Sought here is the share of Al replaced by B that gives AlP (zinc blende) a lattice parameter a of 4.79 Å within 0.05 Å. The values come from r2SCAN in the unnamed plane-wave code. Sampling is restricted to 0, 25, 75 and 100 %, with nothing in between.

Starting at 100 % yields 4.54 Å. Starting from an extreme setting gave a value that was too low. That leaves settings on one side only, and 75 % comes next, with a result of 4.80 Å. The target of 4.79 Å is met within the tolerance, and the search is complete after two runs.